The biaxial strain in the (001) plane is sought at which SnSeS (Cm) has a volume per atom of 23.92 Å³, within 0.03 Å³, using calculations with PBE+D3(BJ) in CP2K. No settings other than -1.6, -0.8, 0, +0.8 and +1.6 % were accessible to the calculations.

At 0 %, the first run yields 24.10 Å³. The value so far is too high. Since stretching a crystal usually gives it more volume, the next setting is -0.8 %, which gives 23.94 Å³. This falls within the tolerance, which concludes the search.